Among 15 crystals that contain antimony, I looked for one with an effective electron mass of 0.28 mₑ to within 0.06 mₑ. The calculations were done with LDA in SIESTA, one candidate at a time.

For reference, these are the band gaps of the candidates, known from earlier calculations:

```
candidate         structure  band gap (eV)
ScSb3Te5S               R3m          0.334
NaSbN2                 R-3m          1.487
InSb2BrO4            P4/mmm          0.673
Bi3SbBr4O4             I4mm          1.521
Ba2BiSbO6               R-3          1.720
AlGa5Sb4As2            C222          0.301
SbSBr                  Pnma          1.355
ZrCoSb         half-Heusler          1.107
MgZnSi2Sb2As2            C2          0.439
SnSb2O6                  R3          1.208
CrSbO3                  R3c          1.099
Al3Ga3Sb4As2           C222          0.628
TaSbC2                  R3m          0.703
Al3GaSb3As               Cm          0.470
Al2Ga2SbP3               Pm          0.564
```

In earlier results for crystals that contain antimony, the ones with a larger band gap were mostly also the ones with a larger effective electron mass, and that guided the order of the search.

1. I started with ScSb3Te5S, which gave 0.20 mₑ.
2. Too low, so the search moved to a larger band gap. The next candidate, MgZnSi2Sb2As2 with 0.439 eV, gave 0.07 mₑ.
3. Here the rule of thumb failed: MgZnSi2Sb2As2 moved the result away from the target. Other things besides the band gap play a part, and the search went on. Since the result is below the target, I moved to a larger band gap and took Al3Ga3Sb4As2 (0.628 eV), which gave 0.06 mₑ.
4. With Al3Ga3Sb4As2, the result went the wrong way, which shows that the band gap doesn't decide everything. I continued the search. Since the result is below the target, I moved to a larger band gap and took TaSbC2 (0.703 eV), which gave 0.50 mₑ.
5. The value is too high, so the next choice was InSb2BrO4, whose band gap is smaller at 0.673 eV. It came out at 0.22 mₑ.

That matches the target of 0.28 mₑ within the tolerance, so this is the crystal I was looking for. It took five runs to find it.